**Locating the biaxial strain in the (0001) plane that yields a desired minimum direct gap for ScAl2BiO6 (R3)**

At which biaxial strain in the (0001) plane does the minimum direct gap of ScAl2BiO6 (R3) reach 4.205 eV, within 0.010 eV? We answer this with HSE06 calculations in VASP. Before the calculations, each crystal structure was relaxed with PBE. Runs can be carried out only at 0, +1, +2 and +3 %, with no intermediate settings.

The first run, at 0 %, gives 4.307 eV. The first run used a setting at one end of the available range and gave a value above the target, so only settings on one side remain. The next run, at +2 %, gives 4.178 eV. As the target falls between the values at 0 % and +2 %, we try +1 %, which gives 4.243 eV. No available setting meets the tolerance. The target 4.205 eV falls between the results for +1 % and +2 %, of which +2 % comes closest at 4.178 eV, and a straight line between them reaches the target near +1.6 %.